# The substitution energy of point defects in crystals that contain carbon: a targeted screening

Among 13 point defects in crystals that contain carbon, we seek one whose substitution energy equals 3.167 eV within 0.200 eV, evaluating the candidates one after another with PBE in GPAW. Earlier calculations provide the change in volume per atom for every candidate, as summarised below.

```
candidate,crystal structure,defect,change in volume (%)
V2AlC,P6_3/mmc,"Pb-doped, cell of 32 atoms",2.20
Si5Ge3C2,R3m,"In-doped, cell of 30 atoms",1.32
Ta6AlSiC4,P-6m2,"As-doped, cell of 48 atoms",0.24
TaSiC2,P3m1,"Bi-doped, cell of 36 atoms",3.16
Si5SnC6,Cm,"P-doped, cell of 24 atoms",5.06
ZnGeSeC,R3m,"Br-doped, cell of 28 atoms",1.55
Si5GeSnC5,R3,"In-doped, cell of 24 atoms",3.65
LiBC,P6_3/mmc,"Mg-doped, cell of 54 atoms",0.41
SiGe4C5,Cm,"Ga-doped, cell of 30 atoms",0.02
NbC,zinc blende,"Sb-doped, cell of 32 atoms",0.91
Ti4GeC3,P-43m,"P-doped, cell of 32 atoms",-0.75
SnC,rock salt,"Ga-doped, cell of 32 atoms",-1.31
Al4C3,R-3m,"Sn-doped, cell of 28 atoms",2.89
```

Among point defects in crystals that contain carbon, a larger change in volume per atom has mostly gone with a higher substitution energy in earlier results, which helped direct the search.

We begin with Pb-doped V2AlC, which gives 1.676 eV.

The value falls short of the target, so the next candidate has a larger change in volume per atom. This is In-doped Si5GeSnC5, with 3.65 %, and it gives 3.296 eV.

Its value matches the target of 3.167 eV within the tolerance, so this crystal is the one the search was looking for.